Finding the pressure that gives V2Ni (antifluorite) the wanted lattice parameter a

So here's the problem: for V2Ni (antifluorite), what pressure gives a lattice parameter a of 5.51 Å, to within 0.01 Å? We'll work it out with PET-OMat-S calculations in UPET. The set of possible runs is limited to 0, 3, 6 and 12 GPa.

So first we try 0 GPa. That gives 5.58 Å. The current value is too high. It is known that pressure usually shortens the lattice parameters. Following that, the next setting is 6 GPa, with a result of 5.51 Å. That is within the tolerance, so the search ends here, after two runs.